### Finding the pressure that gives LaYIn2O6 (P3m1) the right mean nearest-neighbour distance

To settle which pressure yields a mean nearest-neighbour distance of 2.2799 Å for LaYIn2O6 (P3m1), within 0.0020 Å, a series of CHGNet 0.3.0 calculations was run in the chgnet package. Runs are available at 0, 3, 6 and 9 GPa and at no other settings.

The search begins at 6 GPa, where the result is 2.2661 Å.

It is known that pressure usually brings the atoms closer together. Since the value found so far is too low, the search shifts accordingly to 3 GPa, where the result is 2.2796 Å. The result sits close enough to the target to count as a hit, and the search finishes after two runs.